## The share of Zn replaced by Mg required for a target lattice parameter a in Zn3CdTe4 (Pm)

A series of LDA calculations with CP2K was used to identify the share of Zn replaced by Mg at which the lattice parameter a of Zn3CdTe4 (Pm) comes to 7.345 Å, within 0.020 Å. Calculations are available only at the following settings: 0, 33.3, 66.7 and 100 %.

We began at 33.3 %, which yields 7.281 Å. The result is too low. Because one run does not reveal the trend, a further calculation at 100 % was carried out, giving 7.435 Å. From a linear estimate based on the last two runs, the target should be reached near 61 %. The run at 66.7 %, the nearest available setting, gives 7.343 Å. The tolerance is thus satisfied, and the search terminates after three runs.

For reference, all calculations are collected below in the sequence in which they were carried out.

| share replaced (%) | a (Å) |
|---|---|
| 33.3 | 7.281 |
| 100 | 7.435 |
| 66.7 | 7.343 |